Searching crystals of space group P4/mmm that contain tantalum for a target density of states near the Fermi level

This search goes through 12 crystals of space group P4/mmm that contain tantalum until one reaches a density of states near the Fermi level of 1.37 states/eV per atom within 0.03 states/eV per atom. Calculations use PBE in SIESTA, one candidate at a time.

For each candidate, the mean nearest-neighbour distance is already known from previous calculations:

| candidate | mean nearest-neighbour distance (Å) |
|---|---|
| Ta2Al5Rh | 2.742 |
| Hf3TaC4 | 2.274 |
| TaNbC2 | 2.241 |
| TaMo3 | 2.761 |
| TaAl3 | 2.803 |
| TaCo2Cu | 2.555 |
| TiTaCN | 2.184 |
| TaCo2Ir | 2.642 |
| TaAl | 2.835 |
| HfTa | 2.945 |
| TaRu | 2.760 |
| Ca2TaRuO6 | 2.101 |

For crystals of space group P4/mmm that contain tantalum, earlier results link a larger mean nearest-neighbour distance to a higher density of states near the Fermi level in most cases. This trend guides which candidate is tried next. We start with Ta2Al5Rh. Its density of states near the Fermi level comes out as 0.59 states/eV per atom. Since the value is too low, we choose HfTa, whose mean nearest-neighbour distance is larger at 2.945 Å. The result is 1.37 states/eV per atom. This crystal meets the target of 1.37 states/eV per atom within tolerance, so the search stops.